Calculations with the unnamed code, using PBEsol, are employed to determine the share of As replaced by Sn at which the lattice parameter a of SrCuAs (P6_3/mmc) equals 4.216 Å to within 0.001 Å. Calculations are, however, available only at 0, 4.17, 6.25 and 12.5 %, so the answer must be drawn from these settings alone.

A first calculation at 6.25 % produces 4.219 Å.

As the value is above the target and the direction is not yet known, a second point is taken at 12.5 %, giving 4.230 Å.

A linear estimate from the last two points places the target near 4.5 %, so the next run is at 4.17 %, the closest setting available. It gives 4.216 Å.

As this is within the tolerance of the target, the search is complete, having required three runs in all.